### Search among crystals that contain germanium for a target minimum direct gap

This search covers 16 crystals that contain germanium. It looks for a minimum direct gap of 3.2 eV, within 0.1 eV. Each run is an LDA calculation in GPAW for a single candidate.

The following table gives the volume per atom of the candidates. These values come from earlier calculations.

\begin{tabular}{lr}
\hline
candidate & volume per atom (Å³) \\
\hline
SiGe (zinc blende) & 20.946 \\
GeSnTe2 (Cm) & 27.613 \\
Si4GeSn (Imm2) & 22.164 \\
ZnGeN2 (R-3m) & 9.204 \\
GeSnO4 (I4\_1/a) & 10.084 \\
SiGe3O8 (Immm) & 8.859 \\
Ge3TeSeS (P3m1) & 21.654 \\
SiGeSn2O8 (I-4) & 9.786 \\
ZrGe2SnO6 (Fm-3m) & 12.791 \\
GeC (R-3m) & 12.062 \\
SiGe (C2/m) & 20.932 \\
ZrGeSn2O8 (Cmm2) & 11.259 \\
SiGeO4 (I4\_1md) & 8.495 \\
ZnGeAs2 (I-42d) & 21.705 \\
GeSn2N4 (P2\_1/m) & 14.730 \\
MgCdGe2P4 (I-4) & 21.496 \\
\hline
\end{tabular}

The choice of candidates relies on earlier results for crystals that contain germanium. There, the minimum direct gap mostly falls as the volume per atom rises. Those with a larger volume per atom mostly have a smaller minimum direct gap. GeSnTe2 is calculated first. It gives 0.2 eV. The result falls short. The search moves to a smaller volume per atom. The candidate is SiGe3O8, at 8.859 Å³. The result is 2.4 eV. Too low. The next pick is SiGeO4, whose volume per atom is smaller, at 8.495 Å³. It gives 3.2 eV. The condition is fulfilled by this crystal. No further candidates are examined.